My goal was a mean nearest-neighbour distance of 2.1682 Å for Ba2ZrTiO6 (P4mm), within 0.0030 Å, by adjusting the biaxial strain in the (001) plane. I did the calculations in CP2K at the PBEsol level. Of all the settings, only -3, -1.5, 0, +1.5 and +3 % are open to me for runs.

The first calculation was at -1.5 %. It came out at 2.1287 Å. The last result was too low, and since stretching a crystal usually moves its atoms apart, +1.5 % was the sensible next setting. That run gave 2.1583 Å.

The last two runs, joined by a straight line, point to about +2.5 %. I went with +3 %, the closest I could do, which gave 2.1689 Å. Close enough to the target, so I stopped here.